Among 12 crystals that contain aluminium, we look for a band gap of 1.34 eV, within 0.05 eV. Calculations with PBE in VASP handle one candidate at a time.

Previous work has computed the mean nearest-neighbour distance for each candidate. The table collects these values.

| candidate | mean nearest-neighbour distance (Å) |
|---|---|
| AlAs (Pa-3) | 2.4385 |
| Y6AlGaN8 (C2/m) | 2.3367 |
| NbAl (WC type) | 2.8731 |
| AlInAsP (Cm) | 2.4641 |
| NdAlO3 (R-3c) | 2.0074 |
| Sc2AlIn2BN6 (Cm) | 1.8622 |
| Al2GaN3 (I4/mmm) | 2.0375 |
| Sc2AlN3 (I4/mmm) | 2.1023 |
| AlCo2Ni (Pmmm) | 2.4892 |
| Al3SbP2 (P3m1) | 2.4303 |
| AlIn3As4 (Amm2) | 2.5810 |
| Al12Mo (Im-3) | 2.7326 |

Past calculations on crystals that contain aluminium point to a trend. A larger mean nearest-neighbour distance mostly comes with a smaller band gap. This guides the choice of candidates. Starting with Al12Mo, we get 0.00 eV. That is too low, so the next candidate should have a smaller mean nearest-neighbour distance. The choice is Sc2AlN3, whose mean nearest-neighbour distance is 2.1023 Å. It gives 0.29 eV. The result falls short. We turn to a crystal with a smaller mean nearest-neighbour distance: Sc2AlIn2BN6, at 1.8622 Å. Its result is 1.33 eV. That result is close enough to the target of 1.34 eV. The search ends with this crystal.